A target Fermi velocity among crystals that contain nitrogen

The goal is to find, among 12 crystals that contain nitrogen, a crystal whose Fermi velocity is 5.946 ×10⁵ m/s to within 0.100 ×10⁵ m/s. The Fermi velocity was computed with r2SCAN in the unnamed plane-wave code, candidate by candidate. Before these calculations, the structures had been relaxed with PBE, which is another method. The mean atomic mass is already known for every candidate:

```
candidate      mean atomic mass (u)
RuMoN2 (R-3m)                    56
NbMoN2 (R-3m)                    54
TaNbCN (R3m)                     75
ZrHfCN (R3m)                     74
TiMoN2 (R-3m)                    43
HfTiCN (R3m)                     63
Nb2CN (Imm2)                     53
TaMoN2 (R-3m)                    76
WMoN2 (Imm2)                     77
WN (WC type)                     99
HfNbCN (R3m)                     74
In2CN (R-3m)                     64
```

For crystals that contain nitrogen, earlier results suggest that those with a higher mean atomic mass mostly have a higher Fermi velocity too. That helps narrow down which candidate to try. The first calculation is for TaMoN2. It gives 5.584 ×10⁵ m/s. The value falls short, so the search moves to a higher mean atomic mass. WMoN2, with 77 u, comes out at 5.949 ×10⁵ m/s. This one meets the target of 5.946 ×10⁵ m/s, so the search ends here after two runs.